# Ba4Zn2Bi2AsP (Cm): volume per atom as a function of biaxial strain in the (001) plane

Which biaxial strain in the (001) plane gives Ba4Zn2Bi2AsP (Cm) a volume per atom of 34.161 Å³? The tolerance is 0.100 Å³. Runs with PET-OMat-S+D3(BJ) in UPET 0.3.1 settle this. Runs are available only at the following settings: -1.5, 0, +1.5 and +3 %.

Run one is at 0 %. It gives 33.115 Å³. It is known that stretching a crystal usually gives it more volume. The value reached so far is too low. The next run therefore uses +1.5 %. Its result is 33.739 Å³. By a linear estimate, the target lies near +2.5 %. The next run uses +3 %, which is nearest. It gives 34.402 Å³. The results for +1.5 % and +3 % straddle 34.161 Å³. The two settings are neighbours, so no setting lies between them. Neither result is close enough. The closest setting is +3 %, with a value of 34.402 Å³. The target would be reached at about +2.5 % on a straight line.